At which strain along [0001] under uniaxial stress does the minimum direct gap of BN (P6_3/mmc) reach 3.62 eV, within 0.01 eV? rev-vdW-DF2 calculations in VASP 6.6.1 answer this. Runs are possible at 0, +1, +2 and +3 %, and at no other setting.

The search begins at +3 %, which gives 3.66 eV.

The run at the extreme setting returns a value above the target. This leaves settings on one side only, and the next candidate there is +1 %. It yields 3.57 eV.

A straight line through the last two runs reaches the target at about +2.1 %. The nearest available setting, +2 %, gives 3.62 eV.

With this run the target 3.62 eV is met within the tolerance. The search is complete after three runs.